In this exercise, the Young's modulus of 9 crystals of four elements is calculated candidate by candidate with GFN1-xTB in tblite 0.8.0, until one is found at 207.9 GPa within 6.0 GPa.

Earlier calculations provide the volume per atom for every candidate. These values are collected below.

```
candidate           volume per atom (Å³)
Si3Ge5SnPb (P1)                     25.4
Ga5InSbAs5 (P3m1)                   25.0
Si10GeSnC8 (P1)                     13.4
ZrTi5C2N2 (C2)                      11.6
Si3GeSnC5 (C222_1)                  11.8
Al5GaAs5P (Pm)                      21.9
TaWMo2S8 (P-6m2)                    17.3
Ga5InAs3P3 (P3m1)                   23.5
YGa6InN8 (P-42m)                    13.0
```

For crystals of four elements, earlier results indicate that the Young's modulus is mostly lower where the volume per atom is larger. The choice of candidate is guided accordingly. The first calculation, for Al5GaAs5P, yields a Young's modulus of 78.4 GPa. Since the value is too low, the next candidate should have a smaller volume per atom. We choose YGa6InN8 (13.0 Å³), which gives 95.0 GPa. The value lies below the target, which points to a crystal with a smaller volume per atom. For ZrTi5C2N2, with 11.6 Å³, the result is 209.4 GPa. The result matches the target of 207.9 GPa within the tolerance, so this is the crystal we were looking for.